Using VASP with SCAN, we calculate the minimum direct gap of 9 crystals of space group C2/c one by one until one comes to 2.136 eV, within 0.090 eV. Before these calculations, all structures were relaxed with a different method, PBEsol.

The known mean atomic mass of all candidates is listed in the following table.

| candidate | mean atomic mass (u) |
|---|---|
| KAlSe2 | 56.01 |
| SbO2 | 51.25 |
| ScTaO4 | 48.32 |
| GaAuO3 | 62.94 |
| NaScSi2O6 | 22.01 |
| NaInSi2O6 | 29.00 |
| AlAuO3 | 54.39 |
| Sr2ScBiO6 | 52.52 |
| Cd2P3I | 74.11 |

The choice is guided by earlier results for crystals of space group C2/c: where the mean atomic mass is higher, the minimum direct gap is mostly smaller.

1. First, ScTaO4: the result is 4.293 eV.
2. Too high. The next choice is Cd2P3I, whose mean atomic mass of 74.11 u is higher, and its result is 1.933 eV.
3. The value is short of the target, so we pick KAlSe2, whose mean atomic mass is lower at 56.01 u. The calculation gives 3.352 eV.
4. To bring the value down, the next candidate has a higher mean atomic mass. This is GaAuO3 at 62.94 u, giving 2.092 eV.

The result is close enough to 2.136 eV, and this crystal completes the search.